Finding the biaxial strain in the (0001) plane that gives TiCoSi (P-62m) the wanted mean nearest-neighbour distance

For TiCoSi (P-62m), we search for the biaxial strain in the (0001) plane that gives a mean nearest-neighbour distance of 2.40 Å, within 0.01 Å. Each run uses PET-OMat-S in UPET. The workflow accepts only -4.5, -3, -1.5 and 0 % as settings, so the answer has to come from this list.

The first run, at -4.5 %, gives 2.36 Å.

So far the result is too low. We know that stretching a crystal usually moves its atoms apart, so the next run uses -3 % and gives 2.38 Å.

Fitting a straight line to the last two runs puts the target near -1.5 %. We take -1.5 %, the closest setting, which yields 2.40 Å.

The result falls within the tolerance, and we stop after three runs.

Here are all of these runs in one table, in the order we ran them.

| strain (%) | mean nearest-neighbour distance (Å) |
|---|---|
| -4.5 | 2.36 |
| -3 | 2.38 |
| -1.5 | 2.40 |